This page records a search among 12 crystals that contain zinc for a Fermi velocity of 1.400 ×10⁵ m/s (tolerance 0.300 ×10⁵ m/s). Each candidate was calculated individually with LDA as implemented in VASP. Structural relaxation was carried out beforehand with PBEsol, and the resulting structures were used without further change. The mean atomic mass is available for all candidates and is tabulated here.

| candidate | mean atomic mass (u) |
|---|---|
| ZnCrTe2 (R-3m) | 93 |
| Zn2AsI (P3m1) | 83 |
| ZnCoO2 (R-3m) | 39 |
| Zn2CdSn (F-43m) | 90 |
| ZnCuSe2 (R3m) | 72 |
| ZnCdPt2 (P4/mmm) | 142 |
| Sc2ZnAl (Heusler) | 46 |
| MnZnSeS (R3m) | 58 |
| LaZnPt2 (P4/mmm) | 149 |
| ZnAgPt2 (P4/mmm) | 141 |
| ZnTlPt2 (P4/mmm) | 165 |
| ZnSnTeC (R3m) | 81 |

Earlier results for crystals that contain zinc show that those with a higher mean atomic mass mostly have a higher Fermi velocity. This tendency guides the choice of the next candidate.

1. Starting with ZnCrTe2, the result is 4.424 ×10⁵ m/s.
2. As the result exceeds the target, the search moves to a lower mean atomic mass. The next candidate, Sc2ZnAl (46 u), yields 3.258 ×10⁵ m/s.
3. The value lies above the target. ZnCoO2, whose mean atomic mass is lower at 39 u, is therefore calculated next and gives 1.419 ×10⁵ m/s.

This crystal meets the target within the tolerance and is the one sought.